**Adjusting biaxial strain in the plane normal to [001] to set the pressure of Pd (fcc)**

Target: pressure of Pd (fcc) equal to -0.4 GPa, tolerance 0.1 GPa. Variable: biaxial strain in the plane normal to [001]. Method: r2SCAN. Program: the unnamed code. Runs are available only at the following settings: +0.5, +2, +2.5 and +3 %.

The initial calculation at +2.5 % yields -1.5 GPa. The current result is too low. It is known that stretching a crystal lowers the pressure in it. Accordingly, +2 % is chosen next. Result: -1.3 GPa. The target has not yet been reached in the direction of the last step, so the setting is moved further, to +0.5 %. Result: -0.4 GPa. This value lies within the tolerance around the target of -0.4 GPa, so the search stops here.